**Finding a crystal with a given change in volume per atom among sulfur-doped crystals**

Our task is to find a crystal. It should have a change in volume per atom of 1.2 %, within 0.2 %. The candidates are 14 sulfur-doped crystals, and we calculate them one by one with LDA in CP2K. The next table shows one known value per candidate. It is the distance to the site's neighbours, taken from earlier calculations.

| candidate | crystal structure | defect | mean distance to neighbours (Å) |
|---|---|---|---|
| Ca3GeO | Pm-3m | S-doped, cell of 40 atoms | 2.5120 |
| GeBi2Te2Se2 | R3m | S-doped, cell of 28 atoms | 2.9953 |
| ZnSiN2 | R3m | S-doped, cell of 28 atoms | 2.0807 |
| GeSb2Te2Se2 | R3m | S-doped, cell of 28 atoms | 2.9218 |
| Al2PN | R3m | S-doped, cell of 28 atoms | 2.4166 |
| AlSe | P-6m2 | S-doped, cell of 32 atoms | 2.3237 |
| BiSbTeSe2 | Cm | S-doped, cell of 30 atoms | 2.7339 |
| Sb4Te5Se | R3m | S-doped, cell of 40 atoms | 2.7278 |
| GeBi4Te7 | P-3m1 | S-doped, cell of 36 atoms | 2.7704 |
| GeBi2Te4 | R-3m | S-doped, cell of 28 atoms | 2.7579 |
| Si3Ge3N8 | Pm | S-doped, cell of 28 atoms | 2.1714 |
| In3AsPN | P3m1 | S-doped, cell of 24 atoms | 2.5745 |
| Al5AsP4 | R3m | S-doped, cell of 30 atoms | 2.4144 |
| In3AsP2 | Pmm2 | S-doped, cell of 24 atoms | 2.6139 |

For sulfur-doped crystals, a larger distance to the site's neighbours mostly goes with a smaller change in volume per atom. Earlier results show this. It helps us pick the next candidate.

We start with S-doped BiSbTeSe2. The calculation gives −0.6 %. This result is too low. So we pick a crystal with a smaller distance to the site's neighbours. We choose S-doped Ca3GeO, whose distance to the site's neighbours is 2.5120 Å. It gives 4.4 %. By a straight line through the last two points, the target lies near 2.6540 Å in distance to the site's neighbours. S-doped In3AsP2 (2.6139 Å) is nearest and gives 1.3 %. This is the crystal we were looking for. The search stops here.